Here there are 10 crystals that contain oxygen, and the goal is the one whose shear modulus comes to 46.3 GPa, within 2.0 GPa. Each candidate is calculated separately with PBE+U, using the unnamed plane-wave code. The earlier calculations give us the mean nearest-neighbour distance of every candidate, as the table shows:

```json
[
  {"candidate": "Ba2TiPbO6", "structure": "P4/mmm", "mean nearest-neighbour distance (Å)": 2.2072},
  {"candidate": "TiSiO4", "structure": "F-43m", "mean nearest-neighbour distance (Å)": 1.6619},
  {"candidate": "GaInCu2O4", "structure": "P-3m1", "mean nearest-neighbour distance (Å)": 1.9434},
  {"candidate": "SnSiO4", "structure": "F-43m", "mean nearest-neighbour distance (Å)": 1.6709},
  {"candidate": "ZrSiO4", "structure": "F-43m", "mean nearest-neighbour distance (Å)": 1.6882},
  {"candidate": "SnPbO3", "structure": "cubic perovskite", "mean nearest-neighbour distance (Å)": 2.2324},
  {"candidate": "La2ZrPbO6", "structure": "R-3", "mean nearest-neighbour distance (Å)": 2.2154},
  {"candidate": "Li2ZrWO6", "structure": "P4/m", "mean nearest-neighbour distance (Å)": 2.0325},
  {"candidate": "Sr2ZrNbO6", "structure": "P4/mmm", "mean nearest-neighbour distance (Å)": 2.2147},
  {"candidate": "ScGaCu2O4", "structure": "P-3m1", "mean nearest-neighbour distance (Å)": 1.9280}
]
```

For crystals that contain oxygen, earlier results show that the mean nearest-neighbour distance and the shear modulus mostly rise together, with a larger mean nearest-neighbour distance going along with a higher shear modulus, and that guides the search. The first candidate is Ba2TiPbO6, with a shear modulus of 79.8 GPa. The result is too high, so a crystal with a smaller mean nearest-neighbour distance comes next: ScGaCu2O4, with a mean nearest-neighbour distance of 1.9280 Å. It gives 46.5 GPa. That matches the target of 46.3 GPa, so this is the crystal the search was after.